**Screening crystals of space group I4/mmm for a target minimum direct gap**

This page tracks a search through 11 crystals of space group I4/mmm for a minimum direct gap of 4.71 eV within 0.20 eV, with each candidate calculated separately in VASP at the HSE06 level. Structure relaxation was done separately with r2SCAN before the calculations shown here.

Below, each candidate is shown with its mean atomic mass, known beforehand.

| candidate | mean atomic mass (u) |
|---|---|
| BaMg2As2 | 67.2 |
| Ca2SiO4 | 24.6 |
| BaTa2Bi2O9 | 75.8 |
| Ba2SiO4 | 52.4 |
| SrCaSb | 83.2 |
| SrO2 | 39.9 |
| Ge5Te4Se | 95.3 |
| BaMg2Sb2 | 85.9 |
| Ge3Te2Se | 92.0 |
| Bi2TeO2 | 115.5 |
| Pb5Te4Se | 162.5 |

For crystals of space group I4/mmm, earlier results suggest that the mean atomic mass and the minimum direct gap mostly move in opposite directions, so those with a higher mean atomic mass tend to have a smaller minimum direct gap. This guides the choice.

The first candidate is Pb5Te4Se, and its minimum direct gap comes out as 0.94 eV. Below target. The next choice is Ge5Te4Se, with a lower mean atomic mass of 95.3 u. Its result is 0.43 eV. With Ge5Te4Se the value moved the wrong way, so factors other than the mean atomic mass must play a part. The search goes on. Because the result is too low, we choose Ca2SiO4 next, whose mean atomic mass of 24.6 u is lower. Its value is 6.97 eV. The linear estimate from the last two results is a mean atomic mass of about 49.0 u, so we take Ba2SiO4, whose mean atomic mass of 52.4 u is nearest among those left. It gives 4.73 eV. Since the result agrees with the target value, 4.71 eV, within the tolerance, this is the crystal we wanted.